At what pressure does Ga2BAs3 (P3m1) reach a volume per atom of 19.661 Å³, within 0.020 Å³? Calculations with SevenNet-0 in SevenNet can answer that, as follows. The set of settings is fixed at 0, 0.5, 1 and 1.5 GPa, and runs outside that set are not possible.

Starting at 0.5 GPa, the calculation gives 19.784 Å³. So far the result is too high, and because pressure lowers the volume per atom, the search moves to 1 GPa. That run gives 19.655 Å³. That is within tolerance of the target, so the search stops here. Exactly 19.661 Å³ would lie at about 0.977 GPa, judging by interpolation between the runs.